Which of 11 crystals that contain germanium has a maximum zone-centre phonon frequency without LO shift of 748 cm⁻¹, within 20 cm⁻¹? Candidates are calculated one by one, using SevenNet-l3i5 in SevenNet. The following table gives the known mean atomic mass for every candidate.

| candidate | mean atomic mass (u) |
|---|---|
| Ge3Sn3N8 (R3) | 49 |
| Cd6SiGeO2 (Imm2) | 81 |
| Mg4SiGeO8 (P3m1) | 23 |
| ZrGe5N8 (R-3m) | 40 |
| GeC3O8 (C2) | 20 |
| Ru4Si3Ge (P2_1) | 70 |
| Si5Ge6Pb (C2) | 65 |
| Hf4AlGeC2 (P-6m2) | 105 |
| Si4Ge3Sn (Pmm2) | 56 |
| TaW3Si6Ge2 (C2/m) | 87 |
| PtRuSiGe (Pm) | 99 |

The selection draws on earlier results for crystals that contain germanium, in which a higher mean atomic mass has mostly been accompanied by a lower maximum zone-centre phonon frequency without LO shift.

Starting with Mg4SiGeO8, the maximum zone-centre phonon frequency without LO shift comes out at 911 cm⁻¹. The value exceeds the target. We therefore moved to Ge3Sn3N8, whose mean atomic mass is higher at 49 u, and obtained 757 cm⁻¹. This is the crystal sought, and the search ends after two runs.